# A target shear modulus among crystals that contain niobium

Among 8 crystals that contain niobium, we look for a shear modulus of 54.47 GPa, within 3.00 GPa. Calculations with PET-OMat-S in UPET handle one candidate at a time. Earlier calculations already give the formation energy of each candidate. The table below lists them.

```
candidate         formation energy (eV/atom)
LaNbCoAu (Amm2)                        -0.05
HfNb2CN2 (Imm2)                        -1.11
Nb5WMo4 (P4/mmm)                       -0.08
NbCrN2 (Imma)                          -0.67
ZrNbCN (I4_1md)                        -1.09
NbCo2Rh (P4/mmm)                       -0.26
Ta3NbN2 (P3m1)                         -0.83
TaNb2P3 (C2/m)                         -0.58
```

For crystals that contain niobium, the formation energy and the shear modulus tend to move in opposite directions. Earlier results show that a higher formation energy mostly means a lower shear modulus. The search follows that hint.

First up is HfNb2CN2, with a result of 135.43 GPa.

The result is too high. The next pick is NbCo2Rh, with a higher formation energy of -0.26 eV/atom. It returns 124.95 GPa.

That is too high, so the next candidate should have a higher formation energy. The choice is LaNbCoAu, whose formation energy is -0.05 eV/atom. It gives 24.42 GPa.

By a linear estimate, the target sits at a formation energy of about -0.11 eV/atom. The best match left is Nb5WMo4, whose formation energy is -0.08 eV/atom. The calculation gives 56.11 GPa.

The result falls within the tolerance. This is the crystal the search set out to find.